**Selection of a crystal from silver-doped crystals by its substitution energy**

Which of 15 silver-doped crystals has a substitution energy of 0.802 eV, within 0.200 eV? This was determined by calculating the substitution energy of one candidate at a time in the unnamed code with r2SCAN. From earlier calculations, distance to the site's neighbours is available for every candidate and is given in the table below.

| candidate | crystal structure | defect | mean distance to neighbours (Å) |
|---|---|---|---|
| TiReSi | P-62m | Ag-doped, cell of 27 atoms | 2.504 |
| Zn2GaCuS4 | I-42m | Ag-doped, cell of 32 atoms | 2.473 |
| Ti2Pd | I4/mmm | Ag-doped, cell of 27 atoms | 2.765 |
| MgPd2Pt5 | I4/mmm | Ag-doped, cell of 32 atoms | 2.808 |
| Cu3Pd | Cu3Au type | Ag-doped, cell of 32 atoms | 2.620 |
| CoPtO2 | R-3m | Ag-doped, cell of 28 atoms | 2.100 |
| GaPt5P | P4/mmm | Ag-doped, cell of 28 atoms | 2.841 |
| Zn7CdS8 | P3m1 | Ag-doped, cell of 64 atoms | 2.473 |
| Y3Pt4 | R-3 | Ag-doped, cell of 28 atoms | 2.925 |
| MgSiP2 | I-42d | Ag-doped, cell of 40 atoms | 2.509 |
| Zn5CdO6 | P3m1 | Ag-doped, cell of 48 atoms | 2.215 |
| Au3Pt5 | I4/mmm | Ag-doped, cell of 32 atoms | 2.824 |
| MgTi2O5 | Cmcm | Ag-doped, cell of 48 atoms | 2.234 |
| Ir3W | P6_3/mmc | Ag-doped, cell of 24 atoms | 2.770 |
| NiB | Cmcm | Ag-doped, cell of 24 atoms | 2.298 |

Previous results on silver-doped crystals were used as a guide. For these, a larger distance to the site's neighbours has mostly been accompanied by a lower substitution energy.

The search begins with Ag-doped NiB. Its substitution energy comes out as 3.284 eV. This is too high, so a crystal with a larger distance to the site's neighbours is taken next: Ag-doped Cu3Pd, with a distance to the site's neighbours of 2.620 Å. It gives 0.648 eV. This is therefore the crystal that was being looked for, with the target of 0.802 eV met within tolerance.